Which of these 8 crystals of space group Imm2 reaches a maximum atomic spin moment of 1.71 μB, to within 0.06 μB? Candidates were calculated one by one, revTPSS in VASP 6.6.1. Before these calculations, all crystal structures were relaxed with PBEsol. For reference, here is the density of states near the Fermi level of every candidate, taken from earlier calculations:

| candidate | DOS within 0.2 eV of the Fermi level (states/eV per atom) |
|---|---|
| FeCoPt | 1.04 |
| FeCoPd | 1.02 |
| K2OsBr2Cl4 | 0.54 |
| CoCu3 | 0.84 |
| CoAg3 | 0.62 |
| SrRu2PbO6 | 0.40 |
| CoRu3 | 0.99 |
| BaSrRu2O6 | 0.32 |

In crystals of space group Imm2, the density of states near the Fermi level and maximum atomic spin moment have mostly moved together in earlier results: a higher density of states near the Fermi level, a larger maximum atomic spin moment. That is used to pick the next candidate.

1. I started with FeCoPd. Result: 2.80 μB.
2. Too high. Moving to a lower density of states near the Fermi level, I ran CoAg3 (density of states near the Fermi level 0.62 states/eV per atom) and got 1.91 μB.
3. A straight line through the last two results puts the target at a density of states near the Fermi level of about 0.53 states/eV per atom. The closest remaining candidate is K2OsBr2Cl4 (0.54 states/eV per atom), which gives 1.45 μB.

Result after three runs: no hit. Based on the values so far and the search rule, the crystal being sought should have a density of states near the Fermi level between 0.54 states/eV per atom and 0.62 states/eV per atom, but none of the untried candidates falls in that range. Closest was CoAg3 at 1.91 μB.